Which of 12 crystals that contain hafnium has an elastic constant C11 of 262 GPa, within 10 GPa? The elastic constant C11 is calculated with PET-OMat-S in UPET, one candidate at a time. The table below lists the candidates together with their formation energy, as obtained in earlier calculations.

```
candidate,formation energy (eV/atom)
HfSiGe2 (P3m1),0.31
ZrHf2B2C (P3m1),-0.60
HfTaVC3 (P-3m1),-0.69
Hf2CrN3 (I4/mmm),-1.37
HfCrC (P3m1),-0.29
HfTiGe (P4/nmm),-0.40
ZrHfAlN3 (P3m1),-1.52
HfTi6N7 (I4/mmm),-1.77
HfCo (CsCl type),-0.40
ZrHfSn (P-62m),-0.40
Zr4HfN5 (R-3m),-1.82
HfTaAlC (P-3m1),-0.63
```

The choice of candidates is guided by a trend seen in earlier results for crystals that contain hafnium, in which a higher formation energy is mostly accompanied by a lower elastic constant C11. For HfTaVC3, the first crystal examined, the result is 506 GPa. Since the value is too high, the next candidate should have a higher formation energy. HfSiGe2, with 0.31 eV/atom, gives 73 GPa. The target should lie near a formation energy of −0.13 eV/atom, by a straight line through the last two results. HfCrC has −0.29 eV/atom, the nearest value left. The calculation gives 308 GPa. After three runs, the search closes without a match. Taken together with the rule that guided it, the results point to a crystal whose formation energy lies between −0.29 eV/atom and 0.31 eV/atom, yet none of the remaining candidates falls in that range. The nearest result was that of HfCrC, at 308 GPa.